Which of 9 single layers has an ionisation energy of 5.498 eV, within 0.060 eV? To answer this, the ionisation energy is calculated for one candidate at a time with PBE in GPAW 26.7.0. The geometries were taken from an earlier relaxation with PBEsol. The table below gives the band gap of each candidate, taken from earlier calculations.

```
candidate   band gap (eV)
MgHgCl4             2.978
BePS3               2.068
Li3AlGa2S6          2.793
SiGe5P6             1.916
HgSbSe3             0.606
Hf4Se3S5            0.726
NbHgSeS2            1.384
NbReS4              1.358
MoO2                0.993
```

For single layers, previous results indicate that the band gap and the ionisation energy tend to rise together, a larger band gap mostly accompanying a higher ionisation energy. The next candidate is chosen with this in mind. The first calculation, for BePS3, yields 5.996 eV. The result is above the target, which points to a crystal with a smaller band gap. NbHgSeS2, whose band gap is 1.384 eV, gives 5.970 eV. Since the result exceeds the target, Hf4Se3S5 is chosen next for its smaller band gap of 0.726 eV. Its value is 5.826 eV. Too high, so the search moves to a smaller band gap. HgSbSe3, at 0.606 eV, yields 5.486 eV. Being within the tolerance, this crystal satisfies the search, and no further candidates are examined.